Search over biaxial strain in the (0001) plane for a target density of ZnSe (wurtzite)

Calculations with PBEsol in VASP 6.6.1 were used to find at which biaxial strain in the (0001) plane the density of ZnSe (wurtzite) came to 5.292 g/cm³, within 0.008 g/cm³. The calculations could be set up only at the following settings: -0.75, 0, +0.75 and +1.5 %.

The first calculation was done at 0 % and gave 5.345 g/cm³. The last value was too high. The next setting, +1.5 %, was taken from the side indicated by the fact that stretching a crystal usually lowers its density, and the run gave 5.236 g/cm³.

A linear estimate from the last two runs put the target at about +0.73 %, so the next run was at +0.75 %, the closest setting available. It gave 5.290 g/cm³. Since this lay within the tolerance, the search was complete.

The table below gives the full list of runs described above, ordered as they were made.

```json
[
  {"strain (%)": 0, "density (g/cm³)": 5.345},
  {"strain (%)": 1.5, "density (g/cm³)": 5.236},
  {"strain (%)": 0.75, "density (g/cm³)": 5.290}
]
```